## Setting the biaxial strain in the (10-10) plane to reach a target minimum direct gap in MgCdS2 (P3m1)

The aim was a minimum direct gap of 2.356 eV for MgCdS2 (P3m1), within 0.009 eV, by varying the biaxial strain in the (10-10) plane. Calculations used MS1 in VASP. Only -1, 0, +1 and +2 % are available as settings for the runs.

A first calculation at 0 % yields 2.520 eV. Too high. The next run, at -1 %, shows which way to go: it gives 2.522 eV. The step was in the wrong direction. A run at +1 %, on the other side, gives 2.437 eV. The step was in the right direction but too short. A run at +2 % gives 2.350 eV. The result is close enough to 2.356 eV, so no further runs were needed.